Which of 12 crystals of four elements has a formation energy of -0.45 eV/atom, within 0.10 eV/atom? We answer this by calculating candidates one by one with LAK in VASP. The table below lists the mean nearest-neighbour distance of each candidate, taken from earlier calculations.

| candidate | mean nearest-neighbour distance (Å) |
|---|---|
| Zr2SiGeO8 (C2/m) | 1.8795 |
| HfTi4CrN6 (P3m1) | 2.1470 |
| YGaIn4N6 (P3) | 2.1105 |
| La2YAlO6 (P4/mmm) | 2.1264 |
| TiTaV2Ge2 (P4mm) | 2.6061 |
| Zr2SiGeO8 (Imm2) | 1.8611 |
| ZnCdSeS (Pmm2) | 2.4731 |
| Cr12CdHgGe2 (Fm-3) | 2.2161 |
| RbKCrF6 (F-43m) | 2.0816 |
| K2TaNbO6 (Amm2) | 2.1034 |
| LaYH6O6 (P-6) | 1.1865 |
| HfSiGe2O8 (Immm) | 1.8526 |

Earlier results help here. Among crystals of four elements, those whose mean nearest-neighbour distance is larger mostly have a formation energy that is higher, and this guides the choice.

The first candidate is Zr2SiGeO8 (Imm2), and its formation energy comes out as -2.93 eV/atom.

The value lies below the target, so the next candidate should have a larger mean nearest-neighbour distance. We choose TiTaV2Ge2 (2.6061 Å) and obtain -0.50 eV/atom.

This crystal is the one we were looking for, found after two runs.